## Finding the biaxial strain in the (001) plane that gives Al2Ga3As5 (I-4m2) a wanted strain normal to the plane

The task: find the biaxial strain in the (001) plane at which Al2Ga3As5 (I-4m2) has a strain normal to the plane of 1.812 %, to within 0.200 %. Each run is a PET-MAD-S 1.6 calculation in UPET 0.3.1. The choice is limited to -2, -1, +1 and +2 %, the only settings at which runs can be made.

We start at +1 % and get −0.929 %.
So far the result is too low. We know that a crystal that is stretched in a plane usually gets thinner across it, so we move to −1 % and get 0.921 %.
A linear estimate from the last two runs points to about −2.0 %, so we run at −2 %, the closest setting, and get 1.839 %.
This is within the tolerance, so the search stops here.